### Maximum zone-centre phonon frequency without LO shift of FeS2 (Pnnm) as a function of biaxial strain in the (001) plane

Which biaxial strain in the (001) plane gives FeS2 (Pnnm) a maximum zone-centre phonon frequency without LO shift of 481 cm⁻¹ within 2 cm⁻¹? Calculations with LDA in VASP 6.6.1 answer this. Runs are restricted to -1, 0, +1 and +2 %, with no intermediate settings possible.

We start at 0 % and obtain 494 cm⁻¹. The value is too high, but a single point gives no direction. At +1 % the result is 481 cm⁻¹. That matches the target of 481 cm⁻¹ within the tolerance, and the search stops here.